Finding the strain along [010] under uniaxial stress at which AlIn2Se3 (P1) reaches a given volume per atom

The task is to find the strain along [010] under uniaxial stress for which the volume per atom of AlIn2Se3 (P1) equals 28.351 Å³, allowing 0.020 Å³. Runs are done with SevenNet-0+D3(BJ) in SevenNet 0.13.0. Possible settings for the runs: 0, +1.2, +2.4 and +3.6 % only.

Began at 0 % and got 28.094 Å³. As the value is too low and stretching a crystal usually gives it more volume, the search moves to +1.2 %. This gives 28.225 Å³. A straight line through the last two runs reaches the target at about +2.4 %. Nearest available setting is +2.4 %, which gives 28.357 Å³. This is close enough to 28.351 Å³, so the search ends here, after three runs.

For reference, the full list of runs, in the sequence they were done:

| strain (%) | volume per atom (Å³) |
|---|---|
| 0 | 28.094 |
| 1.2 | 28.225 |
| 2.4 | 28.357 |